# Setting the band gap of MgCd4Te5 (R3m) by varying the strain along [1-100] under uniaxial stress

The aim here is to find the strain along [1-100] under uniaxial stress at which the band gap of MgCd4Te5 (R3m) comes to 0.91 eV, within 0.01 eV. Each step is an SG4 calculation run in VASP 6.6.1. Calculations are available only at 0, +0.75, +1.5 and +2.25 %, so the answer has to be one of these settings.

The first run, at 0 %, gives 0.93 eV. The first run used a setting at the end of the available range, and its result was too high. Only settings on one side therefore remain, and the next to try is +1.5 %, which gives 0.88 eV. The linear estimate from the last two runs is about +0.60 %. The nearest setting we can use is +0.75 %, giving 0.91 eV. The result is therefore acceptable and no further runs are needed.